**Selecting from crystals that contain iron by density of states near the Fermi level**

We searched 15 crystals that contain iron for one with a density of states near the Fermi level of 0.876 states/eV per atom, within 0.040 states/eV per atom. Each candidate was calculated in turn with PBEsol in the unnamed code. The candidates and their mean nearest-neighbour distance, taken from earlier calculations, are given below.

```
candidate     structure  mean nearest-neighbour distance (Å)
FeCoB2            I-4m2                                 1.94
FeCo2Pb         Heusler                                 2.60
Fe2Co3Cu3          P4mm                                 2.44
ZnFe3        Cu3Au type                                 2.53
Fe5Co2Ni2Pt        P4mm                                 2.46
FePd          CsCl type                                 2.60
La2TiFeO6         Fm-3m                                 2.10
Fe2PtRu          P4/mmm                                 2.55
FeNi3B4            Amm2                                 1.94
Fe2CoSn           F-43m                                 2.55
ScFeBi2O6        P4/mmm                                 2.07
FePd3        Cu3Au type                                 2.71
Fe2PdPt5         I4/mmm                                 2.72
VFeRu2          Heusler                                 2.56
Fe5Co2Ni3          P2/m                                 2.47
```

Among crystals that contain iron, a larger mean nearest-neighbour distance mostly goes with a higher density of states near the Fermi level, according to earlier results. This trend guided the search.

We began with Fe2CoSn, which gives 0.650 states/eV per atom. The result falls short of the target. FePd3, with its larger mean nearest-neighbour distance of 2.71 Å, gives 0.903 states/eV per atom. Its value matches 0.876 states/eV per atom within the tolerance, so this crystal is the one we looked for.